Volume per atom of Fe2Co2Ni3Pd (Pmm2) as a function of biaxial strain in the (001) plane

We asked at which biaxial strain in the (001) plane the volume per atom of Fe2Co2Ni3Pd (Pmm2) reaches 11.18 Å³, to within 0.01 Å³, and answered this with PBEsol calculations in VASP. Only the settings 0, +1, +2 and +3 % are accessible in these calculations.

At +3 %, the first calculation yields 11.44 Å³. Our value is too high. We know that stretching a crystal usually gives it more volume, so the next setting to try is +1 %, and it yields 11.28 Å³. A straight line through the last two runs reaches the target at about −0.2 %. The nearest available setting is 0 %, which gives 11.18 Å³. With this, the target of 11.18 Å³ is met within the tolerance, and the search is finished after three runs.